The objective is to find, among 11 crystals of three elements, a crystal whose Young's modulus is 102.93 GPa within 10.00 GPa. Each candidate is calculated separately with PET-MAD-S 1.6 in UPET.

For each candidate, the mean nearest-neighbour distance is already known from previous calculations and is listed below.

```
candidate  structure  mean nearest-neighbour distance (Å)
Na4BrF3        Pm-3m                                2.560
Zr3Ge3N8        R-3m                                2.050
Nb2VSn          Ama2                                2.662
ScTi2N3         Immm                                2.130
CuAu2Sn3    P6_3/mcm                                2.713
BePbAs2          R3m                                2.420
Hg5SeS4        I-4m2                                2.584
TaV2B6          R-3m                                1.933
NaCdP         P6_3mc                                2.652
Zn2BeS3         P3m1                                2.214
HfMo2N3           Cm                                2.174
```

Among crystals of three elements, a larger mean nearest-neighbour distance has in earlier results mostly gone with a lower Young's modulus. The choice of candidates is guided accordingly. The first candidate is BePbAs2, whose Young's modulus comes out as 85.89 GPa. The result lies below the target, so Zn2BeS3 is taken next because of its smaller mean nearest-neighbour distance of 2.214 Å. It gives 105.98 GPa. The search is therefore complete, with this crystal as the result after two runs.